## Matching a target band gap within a set of crystals of space group Imm2

This search asks which of 10 crystals of space group Imm2 reaches a band gap of 0.811 eV, within 0.070 eV. The band gap is computed for a single candidate at each step, with PBE in Quantum ESPRESSO. The geometries used here come from an earlier relaxation with PBEsol. Here are the candidates together with their known mean atomic mass.

```
candidate	mean atomic mass (u)
CsInP2S6	50
Zn2NiO3	40
Sc2Al2GaAs5	59
In2Te3	122
Sc2Al2GaP5	37
Sc2Al2GaSb5	82
ScAlInN3	38
Si4GeSn	51
Sc2Al2GaN5	28
Ga2InP3	58
```

For crystals of space group Imm2, earlier results suggest a simple guide: a higher mean atomic mass usually comes with a smaller band gap. We start with In2Te3, whose band gap comes out as 0.157 eV. Too low. We move to Sc2Al2GaSb5, whose mean atomic mass is lower at 82 u, and get 0.764 eV. This is close enough, so the search ends with this crystal after two runs.